Among 14 crystals that contain bismuth, one with a formation energy of -0.31 eV/atom, within 0.07 eV/atom, is to be found. Candidates are calculated one by one with PBE in VASP. The table below lists the candidates with their mean atomic mass, which is already known.

\begin{tabular}{lrr}
\hline
candidate & structure & mean atomic mass (u) \\
\hline
Ag3Bi2SbO6 & P-3m1 & 80 \\
Ni3Sn3Bi & Cm & 106 \\
Na2BiSbSe4 & Imma & 87 \\
Ba4Zn2Bi2AsP & Cm & 120 \\
Ta4AgBiO12 & P-1 & 68 \\
TaBiO4 & Cmmm & 76 \\
GaBiO3 & I4/mcm & 65 \\
YBiO4 & I4\_1/amd & 60 \\
Dy4FeBi2 & I-42d & 161 \\
BiAsO4 & Cmmm & 58 \\
Ho5Ni2Bi & I4/mcm & 144 \\
PdBi & Cmc2\_1 & 158 \\
Cs3BiSbCl9 & P3m1 & 75 \\
Ba2BiSbS6 & C2/m & 80 \\
\hline
\end{tabular}

Earlier calculations on crystals that contain bismuth show that the formation energy mostly increases with the mean atomic mass. This rule, which we apply only to crystals that contain bismuth, guides the choice.

1. Starting with Cs3BiSbCl9, we find a formation energy of -1.50 eV/atom.
2. Since the value is too low, we look for a higher mean atomic mass. Ba4Zn2Bi2AsP, at 120 u, gives -0.82 eV/atom.
3. The linear estimate from the last two results is a mean atomic mass of about 154 u. We take PdBi, whose mean atomic mass of 158 u is nearest, and obtain -0.29 eV/atom.

That matches the target of -0.31 eV/atom, and the search is complete.